Finding a crystal with a given elastic constant C11 among crystals of space group P4/mmm

This search covers 9 crystals of space group P4/mmm. The target elastic constant C11 is 109.67 GPa, with a tolerance of 10.00 GPa. One candidate at a time is calculated with PET-OMAD-S, using UPET.

For each candidate, earlier calculations provide the mean nearest-neighbour distance. The table collects these values.

```
candidate	mean nearest-neighbour distance (Å)
NaYBi6	3.4480
TiRu2Mo	2.6144
SrAgO2	2.2317
TaCo2Ru	2.6052
CdSnTeSe	2.9178
Ta3Si5	2.7424
CsCuICl	2.9293
CuMo	2.5529
ZrHfC2	2.3197
```

For crystals of space group P4/mmm, earlier results link mean nearest-neighbour distance and elastic constant C11. When the mean nearest-neighbour distance is larger, the elastic constant C11 is mostly lower. This guides the search.

1. TaCo2Ru is the first candidate. It gives an elastic constant C11 of 372.29 GPa.
2. The value is too high. We therefore choose a crystal with a larger mean nearest-neighbour distance. That crystal is CsCuICl, with 2.9293 Å. It gives 16.23 GPa.
3. A linear estimate from the last two results points to a mean nearest-neighbour distance of about 2.8442 Å. The closest remaining candidate is CdSnTeSe, with 2.9178 Å. Its result is 77.96 GPa.
4. This is below the target. A smaller mean nearest-neighbour distance should help. Ta3Si5 has a mean nearest-neighbour distance of 2.7424 Å, and its result is 103.09 GPa.

This is within the tolerance of the target. This crystal is the one we were looking for.